This search covers 13 crystals that contain aluminium. The target Debye temperature is 440.1 K, with a tolerance of 20.0 K. One candidate at a time is calculated with PET-OMat-S, using UPET 0.3.1.

The table below lists the mean atomic mass of each candidate. These values are already known.

| candidate | structure | mean atomic mass (u) |
|---|---|---|
| Y2Sc3AlN6 | Cm | 35 |
| AlAgS2 | P3m1 | 50 |
| Al5Co2Ir3 | C2/m | 83 |
| Al4PN3 | R3m | 23 |
| Sc4AlGaN6 | Cmmm | 30 |
| Al2GaInSb4 | P1 | 91 |
| Al3CoNiRh | Immm | 50 |
| Al2Ga3Sb2As2P | Cm | 69 |
| Al4Co2RhRu | I4/mmm | 54 |
| AlGaInAs3 | Cc | 73 |
| Al2In4P3N3 | P3m1 | 54 |
| AlGaNiRu | P4mm | 64 |
| Al3Co8Si5 | P1 | 43 |

We use a rule from earlier results for crystals that contain aluminium. In these crystals, the Debye temperature mostly falls as the mean atomic mass rises. So a higher mean atomic mass points to a lower Debye temperature.

1. Al4Co2RhRu is the first candidate. It gives a Debye temperature of 567.4 K.
2. This result is too high. A crystal with a higher mean atomic mass is tried next. That is Al2Ga3Sb2As2P, with a mean atomic mass of 69 u. It gives 314.5 K.
3. A straight line through the last two results puts the target at a mean atomic mass of about 62 u. Among the remaining candidates, AlGaNiRu comes nearest, at 64 u. It gives 446.9 K.

The result lies within the tolerance. So this is the crystal sought.